Here the question is which of 11 point defects in crystals that contain strontium reaches a defect formation energy of 1.91 eV within 0.20 eV, answered by calculating one candidate at a time with SevenNet-l3i5+D3(BJ) in SevenNet.

Each candidate's outward shift of the neighbours has been obtained in earlier calculations. The values are summarised in the following table.

| candidate | crystal structure | defect | mean outward shift of neighbours (Å) |
|---|---|---|---|
| SrC2 | I4/mmm | C vacancy, cell of 23 atoms | -0.60 |
| SrCaAu4O8 | I-4 | O vacancy (site 1 of 2), cell of 27 atoms | -0.12 |
| BaSrPI | R3m | Ba vacancy, cell of 27 atoms | 0.19 |
| SrF2 | fluorite | F vacancy, cell of 23 atoms | 0.06 |
| SrAlGeH | P3m1 | Sr vacancy, cell of 35 atoms | 0.04 |
| Sr2SnS4 | Ama2 | Sr vacancy (7-fold site), cell of 27 atoms | 0.00 |
| SrTiO3 | I4/mcm | O vacancy (4-fold site), cell of 39 atoms | 0.08 |
| BaSrTi2O6 | R3m | Ti vacancy (site 1 of 2), cell of 29 atoms | 0.17 |
| BaSrF4 | R-3m | Sr-on-Ba antisite, cell of 24 atoms | -0.09 |
| Ba3Sr2Ta2Nb2O15 | P3m1 | O vacancy (site 1 of 5), cell of 23 atoms | 0.21 |
| SrInSn | P6_3/mmc | Sr vacancy (next to 6 Sn), cell of 35 atoms | -0.04 |

The choice of candidates was guided by earlier results for point defects in crystals that contain strontium, in which those with a larger outward shift of the neighbours mostly show a higher defect formation energy.

1. First in line is the F vacancy in SrF2, yielding 6.60 eV.
2. The value lies above the target. The search therefore moves to the O vacancy in SrCaAu4O8, whose outward shift of the neighbours of -0.12 Å is smaller, and obtains 1.83 eV.

Because this result lies within the tolerance, this crystal is the one sought, identified after two runs.